Mean nearest-neighbour distance as a selection criterion for crystals with the wurtzite structure

Candidates are drawn from 9 crystals with the wurtzite structure, and for each in turn the mean nearest-neighbour distance is calculated with PBE in GPAW. The aim is a value of 2.673 Å, within 0.040 Å. For all candidates the mean atomic mass is available in advance:

| candidate | mean atomic mass (u) |
|---|---|
| SnC | 65 |
| HgS | 116 |
| BeO | 13 |
| GaSb | 96 |
| AgCl | 72 |
| GeSn | 96 |
| WN | 99 |
| PbSe | 143 |
| PbS | 120 |

Earlier results for crystals with the wurtzite structure show that those with a higher mean atomic mass mostly have a larger mean nearest-neighbour distance. This guides the choice of candidate.

1. The first calculation, for AgCl, yields 2.619 Å.
2. With the result below the target, GaSb follows, having a mean atomic mass of 96 u, which is higher. Its result is 2.687 Å.

The result falls within the tolerance of the target, so this is the crystal being sought.